### Which of the crystals of space group I-4 has the target band gap?

The aim is to find, among 11 crystals of space group I-4, one whose band gap is 0.886 eV to within 0.100 eV. Each candidate is calculated in turn with HSE06, using VASP. All calculations start from structures relaxed with r2SCAN.

We already have the mean atomic mass for all candidates, as listed below.

| candidate | mean atomic mass (u) |
|---|---|
| CuAgHgSnTe4 | 125.14 |
| GeSnS4 | 53.26 |
| CuAgHgSnS4 | 77.37 |
| GaAsS4 | 45.48 |
| CuAgHgSnSe4 | 100.83 |
| Li2CuPS4 | 29.58 |
| CdCu2SnTe4 | 108.58 |
| Cu2AgAsS4 | 54.77 |
| Na2CuPS4 | 33.59 |
| Si9Ge | 32.54 |
| ZnCuAgGeS4 | 54.71 |

In earlier results for crystals of space group I-4, the ones whose mean atomic mass is higher mostly have a band gap that is smaller, so the mean atomic mass is a useful guide here.

The first candidate is CuAgHgSnSe4, and its band gap comes out as 0.327 eV. Below the target. CuAgHgSnS4 has a lower mean atomic mass, 77.37 u, and gives 0.778 eV. Too low a value calls for a lower mean atomic mass. The candidate Cu2AgAsS4, with 54.77 u, is calculated next and gives 0.925 eV. That matches the target of 0.886 eV, and the search ends after three runs.